Which of the crystals that contain mercury has the wanted Fermi velocity

Using LAK in VASP, we calculate the Fermi velocity of 9 crystals that contain mercury one by one until a value of 1.7 ×10⁵ m/s, within 0.1 ×10⁵ m/s, is found. The geometries entering these calculations come from an earlier relaxation with r2SCAN.

As a guide, the following table lists the known mean atomic mass of each candidate.

\begin{tabular}{lrr}
\hline
candidate & structure & mean atomic mass (u) \\
\hline
Hg2SeS & R-3m & 128.1 \\
HgCdSe2 & P4/mmm & 117.7 \\
HgPbTe2 & R-3m & 165.7 \\
Hg2Pd & P4/mmm & 169.2 \\
NiHg2 & P4/mmm & 153.3 \\
NaHgBr2 & R-3m & 95.8 \\
HgSnTeS & P4/mmm & 119.7 \\
Hg2Pt & P4/mmm & 198.8 \\
GaHgRe2 & P4/mmm & 160.7 \\
\hline
\end{tabular}

For crystals that contain mercury, earlier results indicate that the Fermi velocity is mostly higher where the mean atomic mass is higher. The choice of candidates follows this trend.

The search opens with GaHgRe2, which gives 4.8 ×10⁵ m/s. To bring the value down, the next candidate is HgCdSe2, with a lower mean atomic mass, namely 117.7 u. Its result is 5.2 ×10⁵ m/s. With HgCdSe2 the value moves away from the target, which shows that the mean atomic mass is not the only factor. We carry on with the search. We are above the target, so a crystal with a lower mean atomic mass comes next. For NaHgBr2, with 95.8 u, the value is 1.7 ×10⁵ m/s. This crystal therefore meets the target of 1.7 ×10⁵ m/s within the tolerance, and the search ends after three runs.